The aim here is to find the strain along [110] under uniaxial stress at which SrB6 (Pm-3m) attains a volume per atom of 10.51 Å³, to within 0.01 Å³. The answer comes from calculations with PET-OMat-S, run in UPET 0.3.1. Calculations are available only at the following settings: -2.25, -1.5, -0.75 and 0 %.

An initial run is made at -2.25 %, and it gives 10.43 Å³. It is well established that stretching a crystal usually gives it more volume. As the current result was too low, the setting -0.75 % was the sensible next choice, and it returned 10.51 Å³. This meets the target within the tolerance, and two runs were needed in all.